### Which pressure gives BaTiS3 (P6_3/mmc) the wanted density

The task was to set the pressure so that BaTiS3 (P6_3/mmc) had a density of 4.342 g/cm³, within 0.020 g/cm³. Calculations with SevenNet-0 in SevenNet 0.13.0 answered it. The answer had to come from runs at 0, 1.5, 3, 4.5 and 6 GPa. Those were the only settings allowed.

At 3 GPa, the first run gave 4.225 g/cm³. So far the result was too low. It is known that pressure raises the density. That pointed to 4.5 GPa as the next setting. The run gave 4.329 g/cm³. With 4.329 g/cm³ at 4.5 GPa, the target was met. In total we made two runs.